### Going through crystals of space group R3 to hit a chosen band gap

Here we have 12 crystals of space group R3, and we want the one whose band gap is 5.375 eV, within 0.200 eV. We'll compute band gap candidate by candidate with HSE06 in VASP. The structures themselves were relaxed beforehand with PBE.

The table below gives the mean atomic mass for all candidates, known in advance.

```json
[
  {"candidate": "Mg2TiSiO6", "mean atomic mass (u)": 22.1},
  {"candidate": "CaSc2TiO6", "mean atomic mass (u)": 27.4},
  {"candidate": "Na2TiWO6", "mean atomic mass (u)": 37.4},
  {"candidate": "Ti2AgSbO6", "mean atomic mass (u)": 42.1},
  {"candidate": "CaSc2HfO6", "mean atomic mass (u)": 40.4},
  {"candidate": "CaSc2ZrO6", "mean atomic mass (u)": 31.7},
  {"candidate": "Mg2ZrGeO6", "mean atomic mass (u)": 30.8},
  {"candidate": "Mg2SiGeO6", "mean atomic mass (u)": 24.5},
  {"candidate": "Ru4Si3Ge", "mean atomic mass (u)": 70.1},
  {"candidate": "LaAl2GaO6", "mean atomic mass (u)": 35.9},
  {"candidate": "ScAl3O6", "mean atomic mass (u)": 22.2},
  {"candidate": "MgCdPb2O6", "mean atomic mass (u)": 64.7}
]
```

For crystals of space group R3, a higher mean atomic mass has mostly gone with a smaller band gap in earlier results, so that's a useful guide here.

We begin with Na2TiWO6 and get a band gap of 3.452 eV. Since the result is below the target, we pick ScAl3O6 with its lower mean atomic mass of 22.2 u. That gives 7.084 eV. A linear estimate from the last two runs points to a mean atomic mass of around 29.4 u. So next is Mg2ZrGeO6, at 30.8 u, and the result is 5.536 eV. That's within the tolerance of the target, so we have found our crystal.